We look among 12 crystals that contain scandium for one with a minimum direct gap of 4.8 eV, within 0.1 eV. The minimum direct gap is calculated with SCAN in GPAW, one candidate after another. The atomic positions and cell shapes had already been relaxed with LDA before the present calculations. Before the search begins, the mean atomic mass is known for all candidates. The values are listed below.

| candidate | structure | mean atomic mass (u) |
|---|---|---|
| ScInCu2O4 | P-3m1 | 43.9 |
| ScAlGa2S6 | R3 | 40.4 |
| ScAlGa2Se6 | R3 | 68.5 |
| ScGaCu2O4 | P-3m1 | 38.2 |
| YScAlN3 | P3m1 | 33.8 |
| Ca2ScTaO6 | P4/mmm | 40.2 |
| ScTaSn2O6 | P4/mmm | 55.9 |
| ScTaPb2O6 | P4/mmm | 73.6 |
| ScAlCu2O4 | P-3m1 | 32.9 |
| ScAlGa2O6 | R3 | 30.7 |
| Ba2ScTaO6 | P4/mmm | 59.7 |
| ScAlInN3 | P3m1 | 38.1 |

The search is guided by a trend seen in earlier results for crystals that contain scandium, namely that those with a higher mean atomic mass mostly have a smaller minimum direct gap.

Starting with ScAlGa2S6, we obtain a minimum direct gap of 2.1 eV.

This is too low, so the next candidate should have a lower mean atomic mass. We take ScAlGa2O6, with a mean atomic mass of 30.7 u, and obtain 4.8 eV.

The result agrees with the target within the tolerance, so the search ends with this crystal.